The aim is to find the biaxial strain in the (001) plane at which the minimum direct gap of ZrHf3Se2S6 (Pm) reaches 1.41 eV within 0.01 eV. Each run uses HSE06 in VASP 6.6.1. The structures were not relaxed with the method used here but with PBE+D3(BJ). Only the settings 0, +1.5, +3 and +4.5 % are available for calculation.

At +4.5 %, the first run yields 1.57 eV. A value that is too high at the end of the range leaves only one direction open. This was the case for the first run. The next run used +3 %. The calculation gave 1.54 eV. A larger step in the same direction is needed. The run at 0 % gives 1.41 eV. This is within the tolerance. The search is complete.